## Which of the antimony-doped crystals that contain silicon has the required substitution energy

Among 13 antimony-doped crystals that contain silicon, we seek one whose substitution energy is 1.75 eV, to within 0.20 eV. Each candidate is calculated in turn with SevenNet-0, using SevenNet.

Earlier work has established the distance to the site's neighbours of all candidates. The values are as follows.

```
candidate  crystal structure                                                             defect  mean distance to neighbours (Å)
SiC                   P6_3mc                                         Sb-doped, cell of 48 atoms                            2.069
SiGe5                   Imm2  Sb-doped, +1% biaxial strain in the (001) plane, cell of 30 atoms                            2.618
Mg2SiO4               spinel                                         Sb-doped, cell of 28 atoms                            2.003
Zn2SiO4                I-42d                                         Sb-doped, cell of 28 atoms                            2.246
Ca2Mg3Si                R-3m                                         Sb-doped, cell of 24 atoms                            3.068
WMoSi2Ge2               Cmmm                                         Sb-doped, cell of 36 atoms                            2.759
SiGe             zinc blende                                         Sb-doped, cell of 32 atoms                            2.624
SiO2                    C2/c                                         Sb-doped, cell of 24 atoms                            2.000
SiSn                    P3m1                                         Sb-doped, cell of 24 atoms                            2.606
Ti3Ta2Si3               Ama2                                         Sb-doped, cell of 32 atoms                            2.858
Si5C                   P-6m2                                         Sb-doped, cell of 36 atoms                            2.569
HfNi2Si2              I4/mmm                                         Sb-doped, cell of 25 atoms                            2.484
Si3GeSnC3               P3m1                                         Sb-doped, cell of 32 atoms                            2.788
```

Among antimony-doped crystals that contain silicon, a larger distance to the site's neighbours has mostly gone together with a lower substitution energy in earlier results. We use this tendency to choose among the candidates.

Starting with Sb-doped SiGe, we obtain 0.32 eV.

The result falls short of the target. We therefore turn to Sb-doped HfNi2Si2, whose distance to the site's neighbours is smaller at 2.484 Å, and obtain 1.66 eV.

This meets the requirement, and the search is complete after two runs.